# Finding the strain along [0001] under uniaxial stress that gives FeSbO3 (R3m) a target uniaxial stress

Using SevenNet-l3i5 in SevenNet 0.13.0, I searched for the strain along [0001] under uniaxial stress that gives FeSbO3 (R3m) a uniaxial stress of −1.038 GPa, within 0.200 GPa. I could only run the calculations at -1.5, -0.75, +0.75 and +1.5 %.

I start at −1.5 %, which gives −1.543 GPa. The value so far is too low. Since more stretching needs more tensile stress, I moved to +0.75 %, which gave 0.746 GPa. From a straight line through the last two points, the target should lie at about −1.00 %. The closest setting I can use is −0.75 %, and it gives −0.766 GPa. The closest result I obtained is −0.766 GPa, for −0.75 %. It is not within the tolerance of the target. The neighbouring settings −1.5 % and −0.75 % bracket −1.038 GPa, and a straight line between their results crosses it at about −1.01 %.